### Finding the share of Sb replaced by Bi that gives GaSb (zinc blende) a target mean nearest-neighbour distance

This brief looks for the share of Sb replaced by Bi at which GaSb (zinc blende) has a mean nearest-neighbour distance of 2.75 Å, to within 0.01 Å. The calculations use PET-MAD-S 1.6 and are run with UPET. For reference, the available settings are 0, 25, 50, 75 and 100 %, and no others.

Starting at 50 %, the calculation gives 2.69 Å. The first value falls short of the target. A second run at 0 % shows the direction of change and gives 2.66 Å.

The value moved away from the target. We therefore turn to 75 %, on the other side, which gives 2.71 Å. Since the change was in the right direction but too small, we continue to 100 %, which yields 2.75 Å. With this, the target of 2.75 Å is reached within the tolerance, and no further runs are needed.